## Tuning the volume per atom of Ti4CN3 (Pm-3m) by strain along [110] under uniaxial stress

The aim is to find the strain along [110] under uniaxial stress that brings the volume per atom of Ti4CN3 (Pm-3m) to 9.399 Å³, to within 0.005 Å³. Calculations use PBEsol in Quantum ESPRESSO. Only the settings -1, -0.5, 0, +0.5 and +1 % are available for runs.

The first run, at 0 %, gives 9.424 Å³.

So far the result is too high. Given that stretching a crystal usually gives it more volume, -0.5 % is the natural next step, and it gives 9.399 Å³.

This lies within the tolerance of the target, so the search ends after two runs.